This search looked for the pressure that gave K2TeCl6 (Fm-3m) a volume per atom of 24.168 Å³, within 0.200 Å³. The volume per atom was calculated with PBEsol, using Quantum ESPRESSO. Runs were possible only at the settings 0, 1, 2 and 4 GPa, so the calculations were limited to these values.

At 0 GPa, the first calculation gave 28.430 Å³.
At this point the value was too high. From physics, pressure lowers the volume per atom. Following this, 2 GPa was run next and gave 25.805 Å³.
The last two runs, joined by a straight line, pointed to about 3.2 GPa. Since the nearest available setting was 4 GPa, the run was made there. It gave 24.307 Å³.
This was within the tolerance of the target, so the search ended.